We have 13 films that contain silicon. We want one with an ionisation energy of 5.74 eV, give or take 0.10 eV. Each candidate is calculated separately with LDA in SIESTA 5.4.2. For each candidate, the band gap has been calculated before. These values are collected below.

```
candidate           crystal structure                    film  band gap (eV)
ZnSiN2(11-20)                    P3m1                   6.1 Å           1.50
Si3N4(0001)                    P6_3/m                   5.8 Å           2.27
ZnSiSb2(11-20)                   P3m1                   4.3 Å           0.84
Hf3Si2O10(001)                      –  8 Å, Si at the surface           3.21
Si3Ge(110)                       Pmma         4.1 Å, H-capped           2.61
ZrSiN2F2(010)                       –   7 Å, F at the surface           2.69
SnSiO4(100)                   P-42_1m                   8.9 Å           1.82
SiC(110)                  zinc blende         4.6 Å, H-capped           2.57
SiSn(100)                        Pmma        12.4 Å, H-capped           0.79
Zr3Si3N6Cl2F4(010)                  –  7 Å, Cl at the surface           2.72
HfSiO4(110)                  I4_1/amd                   4.7 Å           4.01
CaSiGe(11-20)                     R3m                   9.7 Å           0.15
SiO2(001)                    P4_12_12                   8.6 Å           3.76
```

Here is a useful pattern from earlier results. Among films that contain silicon, the ionisation energy is mostly higher when the band gap is larger. This guides the search.

Let us begin with HfSiO4(110). Its ionisation energy is 8.03 eV.

The result is above what we want. We turn to SnSiO4(100), which has a smaller band gap of 1.82 eV. Its calculation gives 7.79 eV.

This result is too high. So we pick a crystal with a smaller band gap. We choose SiSn(100), whose band gap is 0.79 eV. It gives 4.52 eV.

A straight line through the last two results puts the target at a band gap of about 1.17 eV. Of the remaining candidates, ZnSiSb2(11-20) comes nearest (0.84 eV), and it gives 5.16 eV.

The result is below what we want. We turn to ZnSiN2(11-20), which has a larger band gap of 1.50 eV. Its calculation gives 5.57 eV.

This search ends without finding the wanted crystal. The results so far narrow the band gap down to a range. The search rule narrows it in the same way. That range runs from 1.50 eV to 1.82 eV. No untried candidate has a band gap inside it. The closest we came was ZnSiN2(11-20), at 5.57 eV.